The question is at which biaxial strain in the (0001) plane the minimum direct gap of SrGaGeH (P3m1) reaches 0.18 eV, within 0.02 eV. We answer it with PBE calculations in FLEUR. We used structures already relaxed with PBEsol and did not relax them again. Only 0, +0.5, +1 and +1.5 % are possible settings for a run here.

We start at +0.5 % and get 0.42 eV. This is above the target, and one run is not enough to know which way to move. At 0 % the result is 0.54 eV. Drawing a line through the last two points puts the target near +1.50 %. We take +1.5 %, the closest option, and get 0.19 eV. This is close enough to 0.18 eV, within the tolerance. The search ends after three runs.